The search seeks, among 11 crystals of space group P4/nmm, one with a Debye temperature of 157 K to within 10 K, calculating each candidate in turn with SevenNet-0 in SevenNet.

For each candidate the mean atomic mass is known beforehand:

\begin{tabular}{lr}
\hline
candidate & mean atomic mass (u) \\
\hline
InAuSn & 143.5 \\
MgHgBi & 144.6 \\
ZrHfN2 & 74.4 \\
WO3 & 58.0 \\
BaZnNF & 58.9 \\
PrAl2Ag2 & 82.1 \\
LuHS & 69.3 \\
NbWC & 96.3 \\
InAuBi & 173.6 \\
LaPbO & 120.7 \\
LaHS & 57.3 \\
\hline
\end{tabular}

Earlier results for crystals of space group P4/nmm show that those with a higher mean atomic mass mostly have a lower Debye temperature, which guides the choice of candidates. Starting with ZrHfN2, the result is 438 K. Too high, so the search turns to a higher mean atomic mass, choosing MgHgBi (144.6 u), which gives 87 K. From the last two results, a linear estimate gives a mean atomic mass of about 130.6 u. The closest candidate left is LaPbO (120.7 u), which gives 158 K. This crystal meets the criterion, and the search concludes after three runs.